## Finding the biaxial strain in the (110) plane that gives MgO (rock salt) the right minimum direct gap

The question is which biaxial strain in the (110) plane gives MgO (rock salt) a minimum direct gap of 4.955 eV, within a tolerance of 0.040 eV. Each step is a calculation with r2SCAN, carried out in VASP. Runs are available at 0, +1.2, +2.4 and +3.6 % and at no other settings.

Starting at 0 %, the calculation returns 5.729 eV.

The search began at the edge of the range, where the result turned out too high. That narrowed the options to settings on one side only, and the following run, with +1.2 %, gives 5.469 eV.

Fitting a straight line to the last two points puts the target near +3.6 %. At +3.6 %, the nearest setting available, the result is 4.942 eV.

That falls inside the tolerance, which brings the search to a close.